Screening crystals of three elements for a given minimum direct gap

This section asks which of 17 crystals of three elements reaches a minimum direct gap of 2.23 eV, to within 0.20 eV. Candidates are calculated one by one with PBEsol in ABINIT 10.8.3.

Earlier calculations provide the formation energy of the candidates. The following table summarises them.

```json
[
  {"candidate": "Y3TaO7 (Cmme)", "formation energy (eV/atom)": -3.26},
  {"candidate": "Li8HfO6 (R-3)", "formation energy (eV/atom)": -2.28},
  {"candidate": "ZnIn2Te4 (I-4)", "formation energy (eV/atom)": -0.32},
  {"candidate": "YTaO4 (P2_1)", "formation energy (eV/atom)": -3.30},
  {"candidate": "CaPbTe2 (R-3m)", "formation energy (eV/atom)": -0.99},
  {"candidate": "MoPbO4 (I4_1/a)", "formation energy (eV/atom)": -1.84},
  {"candidate": "NaMgF3 (cubic perovskite)", "formation energy (eV/atom)": -3.19},
  {"candidate": "CsReO4 (I4_1/amd)", "formation energy (eV/atom)": -1.93},
  {"candidate": "Ga3As2P (Imm2)", "formation energy (eV/atom)": -0.34},
  {"candidate": "Mg3ZnO4 (P-6m2)", "formation energy (eV/atom)": -2.38},
  {"candidate": "Na3AuO (Pm-3m)", "formation energy (eV/atom)": -0.76},
  {"candidate": "YNbO4 (I4_1/a)", "formation energy (eV/atom)": -3.25},
  {"candidate": "HfPbO3 (cubic perovskite)", "formation energy (eV/atom)": -2.58},
  {"candidate": "SnPb6Te7 (R-3)", "formation energy (eV/atom)": -0.36},
  {"candidate": "CaZnO2 (I4_1/amd)", "formation energy (eV/atom)": -2.19},
  {"candidate": "AlGa2P3 (P6_3mc)", "formation energy (eV/atom)": -0.46},
  {"candidate": "CaZnO2 (C2/m)", "formation energy (eV/atom)": -2.18}
]
```

Among crystals of three elements, a higher formation energy mostly goes with a smaller minimum direct gap, as earlier results show. The search uses this to choose the next candidate. The first candidate is YTaO4. Its minimum direct gap comes out as 3.38 eV. Since the result is too high, HfPbO3 is chosen next for its higher formation energy of -2.58 eV/atom. It yields 2.40 eV. The target was 2.23 eV, and this result lies within the tolerance. This crystal is therefore the one that was sought.